This entry determines, by r2SCAN calculations in VASP 6.6.1, the share of Pd replaced by Au at which Pd (fcc) attains a lattice parameter a of 3.968 Å within 0.010 Å. For this question I am restricted to runs at 0, 25, 50, 75 and 100 %.

The first run, at 75 %, gives 4.072 Å. That is too high, and one run does not show which way to go, so I make a second run at 25 %. It gives 3.966 Å. This result lies close enough to 3.968 Å, and the search ends after two runs. Exactly 3.968 Å would, by interpolation between the runs, lie at about 25.9 %.